**Searching among crystals of space group P3m1 that contain oxygen for a chosen elastic constant C44**

Our question is which of 10 crystals of space group P3m1 that contain oxygen has an elastic constant C44 of 119 GPa, allowing a tolerance of 4 GPa. We calculate the elastic constant C44 with SevenNet-0 in SevenNet 0.13.0, one candidate after another.

We can draw on earlier calculations here, since they give the formation energy of every candidate. The table that follows summarizes them.

| candidate | formation energy (eV/atom) |
|---|---|
| LuScO3 | -3.549 |
| ScGa2InO6 | -2.133 |
| MgZn4CdO6 | -1.567 |
| GaInCuAgO4 | -1.178 |
| MgCdCu2O4 | -1.102 |
| ZrHfSnO6 | -2.753 |
| MgZnCdO3 | -1.672 |
| ZrTiNbO6 | -2.835 |
| MgZnCu2O4 | -1.248 |
| La2LuScO6 | -3.439 |

A helpful pattern comes from earlier results for crystals of space group P3m1 that contain oxygen: when the formation energy is higher, the elastic constant C44 is mostly lower. We use this to decide where to look.

For MgCdCu2O4, the first candidate, the result is 24 GPa. To bring the value up toward the target, we pick a crystal with a lower formation energy, namely ZrTiNbO6 with -2.835 eV/atom. It yields 120 GPa. So this is the crystal we were looking for, with a result close enough to 119 GPa. The search took two runs.